The aim is to find, among 11 films with (110) faces, one with an electron affinity of 0.62 eV, within 0.09 eV. Candidates are calculated one at a time with r2SCAN+rVV10 in VASP 6.6.1. Structures used here come from an earlier relaxation with PBEsol.

Each candidate's band gap, known from earlier calculations, is given in the following table.

```
candidate	crystal structure	film	band gap (eV)
Cd2SeS(110)	P4/mmm	11.1 Å	0.5
Pb4Se3S(110)	P4/mmm	6.0 Å	1.6
BaTe(110)	–	10 Å, Ba at the surface	1.8
AgCl(110)	rock salt	15.4 Å	1.4
In5P3N2(110)	–	10 Å, N at the surface	0.2
Hg2TeSe(110)	Pmc2_1	3.9 Å	1.1
ReMoTe2S2(110)	Imm2	10.0 Å	0.2
Sb4Te3Se3(110)	P-1	14.0 Å	0.5
SnPbTe2(110)	–	10 Å, Sn at the surface	0.3
RbH(110)	rock salt	10.5 Å	2.7
In2SbAs(110)	–	9 Å, As at the surface	0.9
```

For films with (110) faces, earlier results indicate that the electron affinity is mostly smaller where the band gap is larger, which informs the choice of candidate. The search begins with Hg2TeSe(110), which gives 4.16 eV. RbH(110) follows, as its band gap of 2.7 eV is larger and the last result was too high. The result is 0.63 eV. With the target of 0.62 eV met within the tolerance, this crystal is the one that was looked for.